To find a crystal among 11 crystals that contain tin with an effective hole mass of 1.78 mₑ, within 0.09 mₑ, the candidates were calculated one by one with PBE, using GPAW 26.7.0. The structures used here had previously been relaxed with PBEsol. Values of the band gap for all candidates came from earlier calculations and are shown below.

```
candidate    structure  band gap (eV)
Hf3SnO8           Immm            2.6
ZrSnPb2O6         P4mm            2.3
Sn3PbF8          Pm-3m            3.2
TiSnSe4O12         P-1            2.7
Si2GeSnO8           Pm            2.4
Si3SnC4             Cm            2.0
MgHgSnSe2S2         C2            1.3
SnPb3F8          Pm-3m            3.5
TiSnSe4         P222_1            0.7
Na2MoSnO6          R-3            2.3
Li2MoSnO6           R3            2.2
```

Earlier results for crystals that contain tin showed that those with a larger band gap mostly had a larger effective hole mass, and this guided the choice of candidates.

For the first candidate, Sn3PbF8, the calculation gave an effective hole mass of 2.97 mₑ.

To bring the value down, the search moved to a smaller band gap: Li2MoSnO6, with 2.2 eV, gave 1.73 mₑ.

This crystal therefore matched the target of 1.78 mₑ, and the search was complete after two runs.